At which pressure does the lattice parameter c of Sr2TiSnO6 (P4/mmm) come to 7.9344 Å, within 0.0050 Å? This was determined from vdW-DF-C09 calculations in SIESTA 5.4.2. Apart from 0, 2, 4 and 8 GPa, no settings are accessible to the runs.

Starting at 0 GPa, the result is 7.9661 Å. The value so far is too high. Since pressure usually shortens the lattice parameters, the next run uses 4 GPa, which gives 7.9070 Å. A linear estimate from the last two runs puts the target at about 2.1 GPa. The closest setting available, 2 GPa, was used and gives 7.9345 Å. With this, the tolerance is satisfied and the search was stopped.